**Identifying a crystal with the target band gap among crystals that contain fluorine**

The aim is to find, among 11 crystals that contain fluorine, a crystal whose band gap is within 0.20 eV of 6.46 eV. Each candidate is calculated in turn with r2SCAN+SOC in the unnamed plane-wave code.

The table lists the volume per atom of each candidate from previous calculations.

| candidate | structure | volume per atom (Å³) |
|---|---|---|
| SrCuTeF | P4/nmm | 20.7 |
| Cs2PtCl5F | I4mm | 29.6 |
| Cs2PtClF5 | I4mm | 22.1 |
| CaPbF4 | P4/mmm | 15.3 |
| ZrIn2F6 | C2/m | 19.3 |
| PbF2 | fluorite | 17.3 |
| Sr2Ti2Sb2OF2 | I4/mmm | 19.7 |
| SbF3 | Fm-3m | 11.1 |
| YF3 | Fm-3m | 10.5 |
| Cs2PtF6 | Fm-3m | 20.5 |
| BaAsF | Cmcm | 24.0 |

The choice uses the trend found earlier for crystals that contain fluorine: a larger volume per atom mostly comes with a smaller band gap.

The first candidate, BaAsF, gives 0.00 eV. This is too low, so a crystal with a smaller volume per atom follows: SbF3 (11.1 Å³), which gives 3.99 eV. The value falls short of the target, so YF3, with a smaller volume per atom of 10.5 Å³, comes next and gives 6.51 eV. This is the crystal sought, and the search ends.